To find a crystal with an ionisation energy of 5.273 eV, within 0.100 eV, candidates from a set of 14 films with (110) faces are calculated one by one. The calculations use PBE in Quantum ESPRESSO. Listed below is the band gap for each candidate, known from calculations carried out earlier.

| candidate | crystal structure | film | band gap (eV) |
|---|---|---|---|
| TiSiO4(110) | I4_1md | 4.4 Å | 3.357 |
| RbNaTiF6(110) | F-43m | 12.0 Å | 4.385 |
| Al2Ga2PN3(110) | Fmm2 | 7.2 Å | 0.506 |
| GaAs(110) | zinc blende | 4.1 Å | 1.499 |
| V2Cd2O7(110) | C2/m | 16.6 Å | 2.535 |
| Y2Si2SO6(110) | – | 11 Å, S at the surface | 4.216 |
| HgTe(110) | zinc blende | 14.1 Å | 0.251 |
| CsRbClF(110) | P4mm | 12.6 Å | 4.623 |
| AlSb(110) | zinc blende | 13.2 Å | 0.711 |
| ZrHfO4(110) | I4_1/a | 5.4 Å | 2.912 |
| In2AsP(110) | I-42d | 4.3 Å | 1.671 |
| Si5S8O2(110) | – | 10 Å, O at the surface | 3.079 |
| BaO(110) | rock salt | 11.9 Å | 1.556 |
| Pb2ClOF(110) | Cmme | 8.0 Å | 2.525 |

Within films with (110) faces, previous results show a link between the two properties: a larger band gap mostly means a higher ionisation energy. The next candidate is chosen with this in mind.

The first candidate is Y2Si2SO6(110), and its ionisation energy comes out as 6.625 eV. That is above the target. The next candidate therefore has a smaller band gap: ZrHfO4(110), at 2.912 eV, which gives 5.466 eV. A linear estimate from the last two results places the target near a band gap of 2.695 eV. The closest remaining candidate is V2Cd2O7(110), at 2.535 eV. It gives 7.150 eV. V2Cd2O7(110) did not follow the rule of thumb: its result lies further from the target. The band gap is therefore not all that matters. The search goes on. To bring the result down, the search picks a crystal with a smaller band gap: AlSb(110) (0.711 eV). It gives 4.824 eV. Drawing a straight line through the last two points gives a band gap of roughly 1.063 eV for the target, and the nearest remaining candidate, GaAs(110) (1.499 eV), yields 5.215 eV. This crystal meets the target of 5.273 eV, which ends the search.